This workflow looks for the thickness of a film with (111) faces that brings the mean nearest-neighbour distance of CoSi2 (fluorite) to 2.2997 Å, with a tolerance of 0.0010 Å. The calculations use SevenNet-0 in SevenNet 0.13.0. Calculations are possible at 6.2, 9.2, 12.3 and 15.4 Å. Settings in between these values are not covered.

The starting point is 6.2 Å, and the result there is 2.2788 Å.

The first run used the setting at one end of the available range, and its result was too low. Only settings on one side of it remain, so the next run uses 9.2 Å, which gives 2.2920 Å.

Since the result moved toward the target but fell short, the next setting is 15.4 Å, further in the same direction. It gives 2.3003 Å.

The search is complete after three runs, because this value is within the tolerance.